At what thickness of a film with (001) faces is the minimum direct gap of SiO2 (P4_12_12) equal to 3.751 eV, within 0.020 eV? PBEsol calculations in the unnamed plane-wave code give the answer. The available settings are 5.3, 10.6, 15.8 and 21.1 Å, and no others can be run.

At 5.3 Å the result is 3.414 eV. Starting at the extreme setting left a value that is too low. Every remaining setting lies on one side. The next run uses 10.6 Å and gives 3.756 eV. That result is close enough to 3.751 eV. The search stops after two runs.